# Searching crystals with the cubic perovskite structure that contain fluorine for a target lattice parameter a

The question here is which of 10 crystals with the cubic perovskite structure that contain fluorine has a lattice parameter a of 3.525 Å, within 0.030 Å. We calculate the lattice parameter a one candidate at a time, with PBE in VASP. The following table gives the mean atomic mass of each candidate, known before the search starts.

| candidate | mean atomic mass (u) |
|---|---|
| RbCdF3 | 51.0 |
| LiBeF3 | 14.6 |
| WBrF3 | 64.1 |
| CsPbF3 | 79.4 |
| NaWF3 | 52.8 |
| LiCrF3 | 23.2 |
| CrBiF3 | 63.6 |
| KZnF3 | 32.3 |
| KMgF3 | 24.1 |
| BaLiF3 | 40.3 |

For crystals with the cubic perovskite structure that contain fluorine, earlier calculations suggest that mean atomic mass and lattice parameter a tend to rise together. The choice of the next candidate follows this trend.

To begin, we calculate KZnF3 and obtain 4.132 Å. That is too high, so we move to a crystal with a lower mean atomic mass: LiCrF3, at 23.2 u. It gives 4.089 Å. Too high, so we pick a candidate with a lower mean atomic mass. LiBeF3 has 14.6 u and gives 3.539 Å. Since the value is within the tolerance, this is the crystal the search was meant to find.